## Adjusting share of Te replaced by Se to reach a target volume per atom for GeSn2Te4 (C2/m)

This section describes a search for the share of Te replaced by Se at which the calculated volume per atom of GeSn2Te4 (C2/m) equals 26.58 Å³ within 0.30 Å³. All runs used PET-OMAD-S as implemented in UPET. Runs are available at 0, 25, 50, 75 and 100 % and at no other settings.

A calculation at 75 % gives a value of 26.07 Å³. This is too low, and since a single run does not indicate which direction to take, a second run was performed at 100 %. It gives 25.19 Å³. From the last two runs, a linear estimate puts the target at approximately 61 %. At 50 %, the closest available setting, the value is 27.39 Å³. The search ends without a setting inside the tolerance. The results for 50 % and 75 %, which are neighbours in the list of available settings, bracket the target of 26.58 Å³. The nearer result is that for 75 %, namely 26.07 Å³, and a straight line between the two would meet the target at about 65 %.